GaInS2 (P-6m2): strain along [1-100] under uniaxial stress required for a specified minimum direct gap

The task is to find the strain along [1-100] under uniaxial stress at which the minimum direct gap of GaInS2 (P-6m2) reaches 1.11 eV, within 0.01 eV. Each run is a vdW-DF-cx calculation in SIESTA. A prior relaxation with PBE+D3(BJ) provided the crystal structures for these calculations. Only the settings -2.25, -1.5, -0.75 and 0 % are supported for runs.

At -2.25 %, the first run yields 1.16 eV. With the first run at an end of the range and its value too high, only one direction is left to explore. The workflow continues with -1.5 %: 1.12 eV. This value is close enough to the target, and the search stops here.